Finding the pressure for a set mean nearest-neighbour distance in Co3IrSi3Ge (R3)

This entry finds the pressure at which the mean nearest-neighbour distance of Co3IrSi3Ge (R3) reaches 2.363 Å, within 0.001 Å. Calculations with PBE in SIESTA 5.4.2 supply each value. Runs are possible at 0, 2.5, 5 and 7.5 GPa only.

The initial setting is 0 GPa, and the result is 2.368 Å. The current value is too high. It is known that pressure usually brings the atoms closer together. This points the search to 5 GPa, and the run there gives 2.358 Å. A straight line through the last two runs reaches the target at about 2.5 GPa. The nearest available setting is 2.5 GPa, and it gives 2.363 Å. With this result inside the tolerance, the search concludes after three runs.